For Si (diamond), we seek the share of Si replaced by C at which the mean nearest-neighbour distance comes to 1.750 Å within 0.040 Å, using PBEsol calculations in Quantum ESPRESSO 7.5. Calculations are available only at 0, 12.5, 62.5, 87.5 and 100 %, so the answer must be chosen from these settings.

Starting at 87.5 % gives 1.625 Å. This is too low, and one run does not show which way to go, so a second run follows at 100 %. It gives 1.539 Å. A straight line through the last two runs reaches the target near 69 %. The nearest available setting, 62.5 %, gives 1.732 Å. The result is within the tolerance, which ends the search after three runs.